Finding the biaxial strain in the (001) plane that gives V2H (I4_1/amd) a chosen density

The goal is to find the biaxial strain in the (001) plane that gives V2H (I4_1/amd) a density of 5.81 g/cm³, within 0.01 g/cm³. Calculations with MACE-MPA-0 in MACE are used for this. We were limited to runs at -3, -2, -1 and 0 %.

I started at -2 %. This gives 5.94 g/cm³.

So far the result is too high. Since stretching a crystal usually lowers its density, the next setting should be -1 %. The run with -1 % gives 5.87 g/cm³.

Following a straight line through the last two points, the target lies near -0.1 %. The next run is therefore at 0 %. It gives 5.81 g/cm³.

The result matches 5.81 g/cm³ within the tolerance. So the search stops after three runs.